The question is at which biaxial strain in its plane the mean nearest-neighbour distance of TaMoS4 (single layer) comes to 2.406 Å to within 0.001 Å. It is answered by calculations with PET-OMAD-S in UPET. Calculations can be carried out at the following settings only: -1.6, -0.8, 0, +0.8 and +1.6 %.

Run 1, at 0 %, gives 2.416 Å. The current result is too high. It is known that stretching a crystal usually moves its atoms apart, so the search moves to -0.8 %, where the value is 2.411 Å. On a linear estimate the target lies at about -1.60 %. Of the settings available, -1.6 % is nearest. It gives 2.406 Å. The value is within the tolerance, which ends the search after three runs.